Here we search for a defect formation energy of 3.2 eV, within 0.2 eV, among 12 chromium vacancies. Candidates are calculated one at a time with PBE in the unnamed code. The table below lists the maximum shift of a host atom for each candidate, taken from earlier calculations.

| candidate | crystal structure | defect | max. shift of a host atom (Å) |
|---|---|---|---|
| Cr4AlCuS8 | F-43m | Cr vacancy, cell of 27 atoms | 0.184 |
| SrCrO3 | cubic perovskite | Cr vacancy, cell of 39 atoms | 0.314 |
| Cr2CdS4 | spinel | Cr vacancy, cell of 27 atoms | 0.278 |
| ZnCr2O4 | I4_1/amd | Cr vacancy, cell of 27 atoms | 0.250 |
| HfNbCrN3 | P3m1 | Cr vacancy, cell of 23 atoms | 0.143 |
| NaLiCr2O4 | P-1 | Cr vacancy, cell of 31 atoms | 0.226 |
| Nb2CrB2 | P4/mbm | Cr vacancy, cell of 29 atoms | 0.078 |
| NbCr2 | cubic Laves | Cr vacancy, cell of 23 atoms | 0.076 |
| HfTiCrN3 | Imm2 | Cr vacancy, cell of 29 atoms | 0.144 |
| CrMoCN | Pmm2 | Cr vacancy, cell of 31 atoms | 0.116 |
| CrSb2 | I4/mcm | Cr vacancy, cell of 23 atoms | 0.095 |
| Cr2SiGeSe6 | – | Cr vacancy, sheet, cell of 29 atoms | 0.249 |

Earlier results tell us something useful here: among chromium vacancies, the defect formation energy is mostly higher when the maximum shift of a host atom is larger. The choice of candidates follows this trend. Our first run is for the Cr vacancy in HfNbCrN3, which gives -0.3 eV. We need a higher result, which points to a larger maximum shift of a host atom. The Cr vacancy in SrCrO3, with 0.314 Å, gives 5.0 eV. The last two results, joined by a straight line, point to a maximum shift of a host atom of about 0.256 Å. Among those left, the Cr vacancy in ZnCr2O4 is closest at 0.250 Å. It gives 4.1 eV. Fitting a straight line through the last two results, the target lies near a maximum shift of a host atom of 0.186 Å. So we try the Cr vacancy in Cr4AlCuS8, with a maximum shift of a host atom of 0.184 Å, and obtain 3.1 eV. We are within the tolerance now, so the search stops here with this crystal after four runs.